PtSn2Se2S4 (single layer), film height. Want 3.02 Å, within 0.01 Å. Will scan biaxial strain in its plane. PBE calculations in VASP. We can compute at -1.6, -0.8, 0, +0.8 and +1.6 % and at no other settings.

First calculation at +0.8 % gives 2.99 Å. Too low. One run does not show which way to go. Second run at +1.6 %: 2.97 Å.

Wrong direction. Next: 0 %, on the other side. It gives 3.02 Å. That is within the tolerance. We stop here.